Which of the point defects in crystals that contain titanium has the wanted change in volume per atom

The question is this. Which of 9 point defects in crystals that contain titanium has a change in volume per atom of -2.373 %, within 0.200 %? The change in volume per atom is calculated for one candidate at a time, with TPSS in VASP 6.6.1.

The table below gives the distance to the site's neighbours of each candidate, taken from earlier calculations.

| candidate | crystal structure | defect | mean distance to neighbours (Å) |
|---|---|---|---|
| TiMn2 | P6_3/mmc | 12.5% Cr | 2.385 |
| Ti4AlSi3 | I4/mmm | 25% Ta | 2.758 |
| Hf2TiVO8 | Pm | In-doped, cell of 24 atoms | 2.130 |
| TiCoSb | half-Heusler | Te-doped, cell of 24 atoms | 2.514 |
| Hf2Ti2CN | Pm | 25% V | 2.081 |
| TiB2 | P6/mmm | 12.5% Nb | 2.403 |
| Ti4CN | I-4m2 | O-doped, cell of 30 atoms | 2.105 |
| Ti6Al16Pt7 | Fm-3m | Sn-doped, cell of 29 atoms | 2.873 |
| HfTi4N5 | I4/m | 25% Zr | 2.200 |

The choice is guided by a trend. For point defects in crystals that contain titanium, those with a larger distance to the site's neighbours mostly show a larger change in volume per atom.

The first candidate is Hf2Ti2CN with 25% V. Its change in volume per atom comes out as -4.535 %.

The result lies below the target. We therefore turn to a crystal with a larger distance to the site's neighbours: TiB2 with 12.5% Nb, at 2.403 Å. Its value is 1.295 %.

The last two results define a straight line. It reaches the target at a distance to the site's neighbours of about 2.200 Å. Among those left, HfTi4N5 with 25% Zr is closest, at 2.200 Å, and gives 0.215 %.

This is too high. The next candidate should have a smaller distance to the site's neighbours. We take O-doped Ti4CN, with a distance to the site's neighbours of 2.105 Å. It gives -0.142 %.

This search closes without a result after four runs. Its guiding rule and the values found so far point to a distance to the site's neighbours above 2.081 Å and below 2.105 Å. No candidate left untried lies in that window. The best approach was -4.535 %, for Hf2Ti2CN with 25% V.